Among 13 crystals that contain germanium, the one with a band gap of 3.06 eV, within 0.10 eV, was sought. The band gap was calculated for one candidate at a time with optB88-vdW in VASP. The structures used had been relaxed beforehand with LDA. The candidates are listed below together with their known mean atomic mass.

```
candidate            mean atomic mass (u)
YNbSiGeO8 (I-4m2)                      34
NbAlSiGeO8 (I-4m2)                     29
Co7Si2Ge2 (P3m1)                       56
LuNbSiGeO8 (I-4m2)                     41
ZnCu2GeTe4 (I-42m)                     97
SiGe2C (R3m)                           46
Hf2GeN4 (P2_1/m)                       69
Ge2Sn2Pb3C3 (R3m)                     104
GeSn2N4 (P2_1/m)                       52
SnGeSiC (P3m1)                         58
SiGe2SnPb8 (I4/mmm)                   162
ScNbSiGeO8 (I-4m2)                     31
LaNbSiGeO8 (I-4m2)                     38
```

For crystals that contain germanium, earlier results indicate that the band gap is mostly smaller where the mean atomic mass is higher. This was taken into account when the candidates were chosen. The first candidate is SiGe2C, whose band gap was calculated as 0.00 eV. As the value fell short of the target, NbAlSiGeO8, whose mean atomic mass is lower at 29 u, was calculated next and gave 3.49 eV. A straight line through the last two results places the target at a mean atomic mass of about 31 u. Of the remaining candidates, ScNbSiGeO8 comes nearest (31 u), and it gave 3.27 eV. The target having been exceeded, LaNbSiGeO8 was chosen for its higher mean atomic mass of 38 u. Its calculation gave 2.59 eV. A crystal with a lower mean atomic mass was needed after this low value, and YNbSiGeO8, at 34 u, was calculated, giving 3.04 eV. With this, the sought crystal was found after five runs in total.